We run Quantum ESPRESSO 7.5 with PBE at several values of the pressure until the change in volume per atom of SrTi2PbO6 (P4/mmm) lies within 0.2 % of -5.8 %. Runs are possible only at 3, 6, 9 and 12 GPa, and the search therefore stays within this set.

At 3 GPa, the first calculation yields -1.7 %. An extreme setting opens the search, and its result exceeds the target. The remaining candidates therefore all lie on one side. The protocol now runs 9 GPa and records -4.6 %. A straight line through the two latest runs points to about 11.5 GPa. The closest available setting, 12 GPa, returns -5.9 %. This lies within the tolerance, and the search ends after three runs.